Using UPET with PET-OMAD-S, we calculate the heat capacity at 300 K of 14 crystals of space group I-42m one at a time, until one reaches 25.5 J/(K·mol of atoms) within 0.1 J/(K·mol of atoms). Known values of the volume per atom, taken from earlier calculations, are given for all candidates in the table.

```
candidate,volume per atom (Å³)
In4SbP3,27.404
Cu2ZnSnS4,19.392
In4BiP3,27.988
ZnCu2SiSe4,20.731
AlIn3As4,26.779
Rb2HgSnTe4,35.025
AlGa2InP4,21.421
Cs2HgSnTe4,37.731
Na4MgZn3As4,20.625
Al3GaSb4,28.986
Al4SbAs3,24.337
AlIn3Sb4,33.072
GaAl3As4,22.872
ZnCu2GeS4,18.166
```

Guiding the search is a trend seen earlier in crystals of space group I-42m, whose members with a larger volume per atom mostly show a higher heat capacity at 300 K.

First up is Al3GaSb4: 23.1 J/(K·mol of atoms).

With the result too low, we turn to Cs2HgSnTe4, which has a larger volume per atom (37.731 Å³). Result: 25.9 J/(K·mol of atoms).

A straight line through the last two results puts the target at a volume per atom of about 36.482 Å³. Of the candidates left, Rb2HgSnTe4 comes nearest with 35.025 Å³, and it gives 25.5 J/(K·mol of atoms).

The search is therefore over: this crystal meets 25.5 J/(K·mol of atoms).